Among 12 films that contain iron, the aim is one with a density of states near the Fermi level of 0.223 states/eV per atom, give or take 0.030 states/eV per atom. The density of states near the Fermi level is calculated with r2SCAN in the unnamed plane-wave code for one candidate after another.

Each candidate's mean nearest-neighbour distance has been calculated before, and the values are listed below.

| candidate | crystal structure | film | mean nearest-neighbour distance (Å) |
|---|---|---|---|
| Sr2FeCuSO3(100) | P4/nmm | 3.8 Å | 2.12 |
| Fe2Ag3(001) | – | 10 Å, Fe at the surface | 2.78 |
| Sr2Fe2Se2OF2(100) | I4/mmm | 6.0 Å | 2.32 |
| Fe3Pt(311) | Cu3Au type | 5.5 Å | 2.52 |
| AlGa2Fe4(001) | – | 10 Å, Ga at the surface | 2.47 |
| FeNi3(311) | Cu3Au type | 6.3 Å | 2.38 |
| Zr3FeCo2B3C3(100) | – | 10 Å, Fe at the surface | 1.81 |
| Fe3Co5Mo2(110) | – | 10 Å, Mo at the surface | 2.40 |
| Ti2FeRu(110) | – | 8 Å, Ru at the surface | 2.53 |
| Ba2FeBiO6(110) | Fm-3m | 11.7 Å | 2.06 |
| Zr2Fe(101) | I4/mcm | 6.3 Å | 2.50 |
| Sr2FeO3(001) | Immm | 12.4 Å | 2.17 |

A useful pattern holds for films that contain iron in earlier results: a larger mean nearest-neighbour distance mostly comes with a higher density of states near the Fermi level.

The first candidate is Ba2FeBiO6(110), and its density of states near the Fermi level comes out as 0.044 states/eV per atom. To bring the value up, a crystal with a larger mean nearest-neighbour distance is chosen: Sr2FeCuSO3(100), at 2.12 Å. It gives 0.240 states/eV per atom. This crystal fits, and the search ends here.